At which strain along [001] under uniaxial stress does the volume per atom of Si5Ge (C2/m) hit 20.217 Å³, within 0.010 Å³? We find out by running PBEsol calculations in VASP 6.6.1. Keep in mind that the calculations can only be done at -1.5, -1, -0.5 and 0 %.

Starting point: -0.5 %, which gives 20.357 Å³. So far the result is too high. We know that stretching a crystal usually gives it more volume, so that points to -1 % as the next setting. It gives 20.287 Å³. A straight line through the last two runs reaches the target at about -1.50 %. The nearest available setting is -1.5 %, which gives 20.217 Å³. That result is within the tolerance, which wraps up the search after three runs.